We have 16 crystals that contain lead and want one whose maximum zone-centre phonon frequency without LO shift is 216 cm⁻¹, give or take 30 cm⁻¹. The maximum zone-centre phonon frequency without LO shift is calculated with UPET at the PET-OMat-S level, one crystal at a time.

The table below lists the mean atomic mass of each candidate, which is already known.

<table>
<tr><th>candidate</th><th>structure</th><th>mean atomic mass (u)</th></tr>
<tr><td>Si4Ge5Pb</td><td>Cm</td><td>68.27</td></tr>
<tr><td>ZnPbTe2</td><td>P3m1</td><td>131.94</td></tr>
<tr><td>Sr2ZrPbO6</td><td>P4/mmm</td><td>56.97</td></tr>
<tr><td>SiGePbC</td><td>R3m</td><td>79.98</td></tr>
<tr><td>TaRuGePbO6</td><td>F-43m</td><td>65.78</td></tr>
<tr><td>Cs2MgPbBr6</td><td>P4/mmm</td><td>97.67</td></tr>
<tr><td>CdFe4PbB4</td><td>Cmmm</td><td>58.62</td></tr>
<tr><td>CdPb2Se3</td><td>Immm</td><td>127.29</td></tr>
<tr><td>TaPb2BiS6</td><td>C2/m</td><td>99.67</td></tr>
<tr><td>La5Pb3C</td><td>P6_3/mcm</td><td>147.57</td></tr>
<tr><td>Y2Zn4CoPb4</td><td>Pmm2</td><td>120.64</td></tr>
<tr><td>Si3Pb3P8</td><td>P-6</td><td>68.12</td></tr>
<tr><td>HgPb4Te4Se</td><td>R3m</td><td>161.88</td></tr>
<tr><td>Mn2Al2GaPb</td><td>P4mm</td><td>73.46</td></tr>
<tr><td>CdPb4Te4S</td><td>R3m</td><td>148.37</td></tr>
<tr><td>Cu2PbAsP</td><td>P4mm</td><td>88.04</td></tr>
</table>

We can use earlier results for crystals that contain lead here: those with a higher mean atomic mass mostly have a lower maximum zone-centre phonon frequency without LO shift, so this guides the choice. First, TaPb2BiS6: the calculation gives 380 cm⁻¹. The result is above the target, so the next candidate should have a higher mean atomic mass. We choose Y2Zn4CoPb4, with 120.64 u, and get 187 cm⁻¹. This lies within the tolerance, so we have found our crystal after two runs.